I want to know at what biaxial strain in the (11-20) plane the volume per atom of GaInAs2 (R-3m) comes to 22.34 Å³, within 0.02 Å³, and I determine this from CHGNet 0.3.0 calculations run in the chgnet package. For this check, calculations are possible at -0.75, 0, +0.75 and +1.5 % only, and I cannot add intermediate settings.

Starting point: 0 %, with a result of 22.13 Å³. Status: the value is too low. From physics, stretching a crystal usually gives it more volume. I therefore ran +1.5 % next, which returned 22.44 Å³. A straight line through the last two runs reaches the target at about +1.02 %. The nearest available setting is +0.75 %, which gives 22.33 Å³. That is within tolerance, so I stopped there.